Here the goal is a minimum direct gap of 2.207 eV for WMo3Se3S5 (P3m1), within 0.020 eV, and the setting to vary is biaxial strain in the (0001) plane. All runs use HSE06@PBE in GPAW. Structures came from an earlier relaxation with PBE+D3(BJ). Runs were only possible at -1.6, -0.8, 0, +0.8 and +1.6 %, so the answer is limited to those points.

I began at 0 % and got 2.014 eV. That is too low, and one run doesn't show which way to go, so the second run is at +0.8 %. It gives 1.911 eV. Drawing a straight line through the last two points puts the target near −1.50 %. At −1.6 %, the closest setting available, the result is 2.219 eV. That is within tolerance of the target, so the search stops here.